### Selecting from crystals of space group Imm2 by density

This search identifies, among 11 crystals of space group Imm2, a crystal whose density equals 6.795 g/cm³ within 0.080 g/cm³, calculating one candidate at a time (LDA, SIESTA).

The mean atomic mass, already known, is listed for each candidate:

```
candidate	mean atomic mass (u)
MgCdHg3Se5	113.3
In7P6N	71.7
HfSi4Ge2C3	47.2
GeSn4C	93.2
Ge3C2	48.4
In2Se3	93.3
Hg2PbTe2Se	157.1
Zn2PbTe2Se	112.0
Ga5Sb3P2	77.6
NbMo	94.4
Cd2PbTe2Se	127.7
```

Earlier results for crystals of space group Imm2 show that a higher mean atomic mass mostly goes with a higher density, which guides the choice.

The first candidate, Ga5Sb3P2, gives 5.254 g/cm³. Since the value lies below the target, we turn to MgCdHg3Se5, whose mean atomic mass is higher at 113.3 u. It gives 6.842 g/cm³. This crystal fulfils the requirement, and the search is complete after two runs.